We searched 8 crystals that contain zirconium for one with a bulk modulus of 134.05 GPa (within 7.00 GPa). Candidates were calculated one after another with PET-OMAD-S in UPET 0.3.1.

Earlier calculations had given the formation energy for every candidate, as shown in the following table.

| candidate | structure | formation energy (eV/atom) |
|---|---|---|
| Zr3WSi5Ge3 | P2 | −0.51 |
| ScZr2B6 | R-3m | −1.04 |
| ZrSi3Ge3C | P3m1 | 0.00 |
| Zr8Te3SeN8 | Imm2 | −1.62 |
| ZrNbWC3 | P3m1 | −0.52 |
| Zr3Sn | Pm-3n | −0.43 |
| ZrNb3C4 | Pm-3m | −0.72 |
| ZrHfN2 | I4_1/amd | −1.96 |

For crystals that contain zirconium, earlier results indicated that the bulk modulus is mostly lower where the formation energy is higher. The choice was guided by this.

For Zr3Sn, the first candidate, the result was 95.17 GPa. Too low. The next candidate, ZrNbWC3, had a lower formation energy of −0.52 eV/atom and came out at 282.29 GPa. Since the result was too high, we chose Zr3WSi5Ge3, with a higher formation energy (−0.51 eV/atom). Its result was 136.70 GPa. So this was the crystal in question, found after three runs.